# Setting the change in volume per atom of SnSiO4 (F-43m) by varying the pressure

At which pressure does the change in volume per atom of SnSiO4 (F-43m) reach -1.7 %, within 0.1 %? Runs with PBEsol in GPAW answer this. The choice is limited to 0.5, 1, 1.5 and 2 GPa, since calculations are possible at these settings and at no others.

A first run at 0.5 GPa yields -0.5 %.

The search began at the limit of the available settings, and the result there was too high. With only one direction left open, the next run took 1 GPa and returned -0.9 %.

The last two runs, joined by a straight line, point to about 2.00 GPa. At 2 GPa, the nearest available setting, the result is -1.7 %.

Since the result is within the tolerance, the search ends.